### Searching crystals of four elements for a given band gap

This section looks for one among 13 crystals of four elements with a band gap of 2.66 eV, within 0.10 eV. Candidates are calculated one at a time with HSE06 in VASP. The structures used here come from an earlier relaxation with PBE.

The mean atomic mass is already known for all candidates. It is given in the table below.

```
candidate   structure  mean atomic mass (u)
Ga2Cu2Se3S         C2                 66.94
In4SbAsP2       P-42m                 89.74
LaSc2BO6          R32                 33.56
AlGaIn2N4          Cm                 47.80
ScGa2B3As6       P3m1                 55.53
ZnHgSiSe4         I-4                 87.13
AlGaIn2O4       P-3m1                 48.79
SrCaTi2O6      P4/mmm                 31.94
ScGaInN3         P3m1                 45.25
ZrPbSbN          P3m1                108.55
HfSi2GeO8       I-4m2                 36.27
Y2Al5BN8         P3m1                 27.22
Ti2AgSbO6          R3                 42.14
```

Earlier results for crystals of four elements show that those with a higher mean atomic mass mostly have a smaller band gap. This guides the choice.

The first calculation is for Ti2AgSbO6. Its band gap is 3.46 eV. This is too high. So the next candidate should have a higher mean atomic mass. It is AlGaIn2O4, with a mean atomic mass of 48.79 u. It gives 0.00 eV. By a linear estimate, the target needs a mean atomic mass of about 43.68 u. Among the remaining crystals, ScGaInN3 is closest (45.25 u). It gives 2.60 eV. So this crystal meets the target of 2.66 eV. The search stops.